### Setting the minimum direct gap of CdS (wurtzite) through control of pressure

For CdS (wurtzite), the pressure is sought at which the minimum direct gap comes to 1.118 eV, with a tolerance of 0.007 eV. Each run uses LDA as implemented in GPAW. The available runs are restricted to the settings 0, 1.5, 3, 4.5 and 6 GPa.

The initial run is made at 0 GPa and gives 1.017 eV.

Because the initial run was made at the extreme setting and its value was too low, the search could continue in one direction only. At 1.5 GPa the value is 1.060 eV.

The last two results, joined by a straight line, reach the target at roughly 3.5 GPa. At 3 GPa, the nearest available setting, the result is 1.099 eV.

Moving further in the same direction, to 6 GPa, gives 1.166 eV, since the previous step was insufficient.

Drawing a straight line through the two most recent results gives about 3.9 GPa for the target. The run at 4.5 GPa, the nearest available setting, gives 1.134 eV.

The results for 3 GPa and 4.5 GPa enclose the target of 1.118 eV, but both miss it by more than the tolerance, and no other setting lies between them. The best available result is 1.134 eV, for 4.5 GPa. A linear estimate puts the target at about 3.8 GPa.

For reference, the complete sequence of runs is tabulated below.

| pressure (GPa) | minimum direct gap (eV) |
|---|---|
| 0 | 1.017 |
| 1.5 | 1.060 |
| 3 | 1.099 |
| 6 | 1.166 |
| 4.5 | 1.134 |